# Finding the biaxial strain in the (0001) plane that gives Al2In3Sb3As2 (R3m) the volume per atom I want

The aim is to locate the biaxial strain in the (0001) plane for which the volume per atom of Al2In3Sb3As2 (R3m) comes to 32.0 Å³ within 0.1 Å³, using PET-OMat-S in UPET. We can run the calculation at -2, -1, 0, +1 and +2 % and at no other setting.

A first calculation at 0 % comes out at 31.1 Å³. At this point the result is too low. We know that stretching a crystal usually gives it more volume, so the search moves to +1 %, and that run gives 31.6 Å³. A linear estimate from the last two results points to roughly +1.8 %. Running at +2 %, the nearest setting to that, gives 32.0 Å³. That meets the target within the tolerance, so we can stop here.

Putting the runs together in the order they were made gives the following table.

```
strain (%)  volume per atom (Å³)
0                           31.1
1                           31.6
2                           32.0
```